Among 12 crystals of space group P-6m2, the aim is a mean nearest-neighbour distance of 2.49 Å within 0.01 Å. Candidates are calculated one after another with rev-vdW-DF2 in VASP. The following table lists the known mean atomic mass of every candidate.

```
candidate   mean atomic mass (u)
TaMoTe4                    131.2
ZrWS4                       67.2
HfMoTe2S2                   99.0
VCrTe4                     102.2
CuRu5                       94.8
VWMo2S8                     56.9
ZnGeN2                      41.5
HfWS4                       81.8
TiTaTe2Se2                 107.0
WMoBi2I2                   158.6
TaTeS                      113.5
TaCrTe4                    123.9
```

For crystals of space group P-6m2, earlier results point to a trend: a higher mean atomic mass mostly comes with a larger mean nearest-neighbour distance. The choice of candidates follows it. A first calculation, for CuRu5, yields a mean nearest-neighbour distance of 2.61 Å. Since the result is too high, the next candidate has a lower mean atomic mass. HfWS4, with 81.8 u, gives 2.48 Å. With this crystal found, the search is complete after two runs.